# Effect of biaxial strain in the (001) plane on the volume per atom of Al3Cu2Ir (Cmmm)

At what biaxial strain in the (001) plane does the volume per atom of Al3Cu2Ir (Cmmm) come to 13.55 Å³, within 0.02 Å³? Calculations with r2SCAN in VASP 6.6.1 answer this. The computed data cover only the settings 0, +1.2, +2.4 and +3.6 %.

The search starts at 0 %, with 13.09 Å³. With the current value too low, the search moves to +2.4 %, because stretching a crystal usually gives it more volume. This setting gives 13.37 Å³.

A straight line through the last two runs reaches the target at about +3.9 %, and the nearest available setting, +3.6 %, gives 13.55 Å³. This is within the tolerance of the target, and the search ends.